# Searching crystals that contain silicon for a target band gap

Which of 13 crystals that contain silicon has a band gap of 1.765 eV, within 0.100 eV? The band gap is calculated with PBE+D3 in SIESTA, one candidate at a time.

Volume per atom for each candidate, from earlier calculations:

| candidate | volume per atom (Å³) |
|---|---|
| MgZnSi2O6 (R3) | 9.130 |
| Si2SnS6 (C2) | 23.616 |
| MgZn2CdSi2O8 (C2/m) | 10.415 |
| Mg2SiSnP4 (I-4) | 23.124 |
| ZnSiN2 (R3m) | 10.649 |
| Zn2SiGeN4 (Pc) | 11.093 |
| Si3GeAs4O2 (P1) | 20.423 |
| Si3SnO8 (P2) | 8.928 |
| MgSiP2 (I-42d) | 21.025 |
| Cu2HgSiSe4 (I-4) | 23.086 |
| SiC (R3m) | 10.533 |
| MgZnSiO4 (Imma) | 9.762 |
| Al2In2SiO8 (C2/m) | 11.163 |

In earlier results for crystals that contain silicon, volumes per atom and band gaps mostly move in opposite directions, a larger volume per atom going with a smaller band gap. This guides the choice.

The first run, for MgZn2CdSi2O8, gives 2.150 eV. Too high, hence Al2In2SiO8, with volume per atom 11.163 Å³, which is larger. It gives 1.801 eV. This matches 1.765 eV within the tolerance, so this crystal is the one looked for.